The aim is to identify, among 11 crystals of space group I4/mcm, one with a maximum zone-centre phonon frequency without LO shift of 976.37 cm⁻¹ within 30.00 cm⁻¹. The candidates are calculated one after the other with MACE-MPA-0 in MACE 0.3.16. The table below lists the mean nearest-neighbour distance of the candidates, as obtained in earlier calculations.

| candidate | mean nearest-neighbour distance (Å) |
|---|---|
| SrCu2P2O6 | 1.74 |
| LuGaO3 | 2.01 |
| CaTiO3 | 2.06 |
| CaZrO3 | 2.18 |
| ScBiO3 | 2.16 |
| CaOsS3 | 2.49 |
| TlSe | 2.94 |
| MgHfO3 | 2.11 |
| Th2InH4 | 2.26 |
| SrHfO3 | 2.20 |
| Na2Au | 3.01 |

The selection makes use of the observation, from earlier results for crystals of space group I4/mcm, that a larger mean nearest-neighbour distance is mostly accompanied by a lower maximum zone-centre phonon frequency without LO shift.

The search begins with CaOsS3, and its maximum zone-centre phonon frequency without LO shift is found to be 439.06 cm⁻¹.

This result is too low, so a crystal with a smaller mean nearest-neighbour distance is taken next: LuGaO3, with a mean nearest-neighbour distance of 2.01 Å. It gives 763.02 cm⁻¹.

The value is too low. The next candidate is therefore SrCu2P2O6, whose mean nearest-neighbour distance is smaller, at 1.74 Å, and for which 984.16 cm⁻¹ is obtained.

This crystal meets the target of 976.37 cm⁻¹ within the tolerance and is thus the one that was sought. The search required three runs.